# Finding the strain along [001] under uniaxial stress at which LaIr2Si2 (P4/nmm) attains a chosen volume per atom

The aim here is to find at which strain along [001] under uniaxial stress the volume per atom of LaIr2Si2 (P4/nmm) comes to 17.36 Å³, within 0.01 Å³. I answer this with PBEsol calculations in VASP. Calculations can be carried out only at the following settings: -1, 0, +1 and +2 %.

The first run, at 0 %, gave 17.30 Å³. The value obtained so far was too low. Since stretching a crystal usually gives it more volume, I chose +2 % as the next setting, which gave 17.43 Å³. A linear estimate from the last two runs places the target near +0.9 %. I therefore ran at +1 %, the closest setting available, and obtained 17.36 Å³. This is close enough to 17.36 Å³ to fall within the tolerance, so no further runs were needed.